This section describes a search for the biaxial strain in the (11-20) plane that brings the volume per atom of AgBiSe2 (R-3m) to 25.0 Å³, within 0.1 Å³. All runs use PBE in VASP. Calculations are available only at the following settings: -2.4, -1.2, 0, +1.2 and +2.4 %.

At 0 %, the starting point, the calculation returns 25.3 Å³. At this stage the result is too high. It is known that stretching a crystal usually gives it more volume. The search therefore moves to -2.4 %, where the calculated value is 24.7 Å³. A straight line through the last two runs reaches the target at about -1.2 %. The nearest available setting is -1.2 %, which gives 25.0 Å³. This is sufficiently close to 25.0 Å³, and the search concludes at this point.